I had 9 crystals of space group P4mm and wanted one with an electronic permittivity of 4.71, give or take 0.10. Using PBE in the unnamed plane-wave code, I calculated the electronic permittivity for one candidate after another.

Before choosing, it helps to look at the band gap of the candidates, which earlier calculations have already supplied. The table below gathers them.

```
candidate     band gap (eV)
Ba2IBrF2                4.4
In2Tl2IBr2Cl            1.6
Cs2Rb2BrCl3             4.6
In2Ag2IBr2Cl            1.1
KNbO3                   1.6
K2In2IBr2Cl             2.3
PbTiO3                  2.0
PbZrO3                  2.2
InTlBrCl                1.7
```

In earlier results for crystals of space group P4mm, a larger band gap is mostly paired with a lower electronic permittivity. I used that pattern to decide which candidate to try.

First up is PbTiO3, with an electronic permittivity of 6.09. The result is above the target, so I picked Ba2IBrF2, whose band gap is larger at 4.4 eV. It gives 3.37. Since the value is too low, I chose K2In2IBr2Cl, with a band gap of 2.3 eV, which is smaller. The result is 4.13. The result is below the target, so I picked PbZrO3, whose band gap is smaller at 2.2 eV. It gives 6.01. After four runs, the search ends without a match. Going by the results so far and the rule I used to steer the search, the crystal I was after should have a band gap between 2.2 eV and 2.3 eV. Yet none of the candidates I had not tried falls in that range. The closest I came was K2In2IBr2Cl, at 4.13.